The question here is what biaxial strain in the (0001) plane brings the volume per atom of Si5PbN8 (R-3m) to 9.768 Å³, to within 0.020 Å³. Calculations with SevenNet-l3i5 in SevenNet answer it. Calculations were possible at -1.5, -0.75, 0, +0.75 and +1.5 %, and at no other settings.

Starting point 0 %, result 9.677 Å³. Stretching a crystal usually gives it more volume. Given that the value is too low, +0.75 % is the sensible next setting, and it gives 9.773 Å³. This one is inside the tolerance, and the search ends with two runs.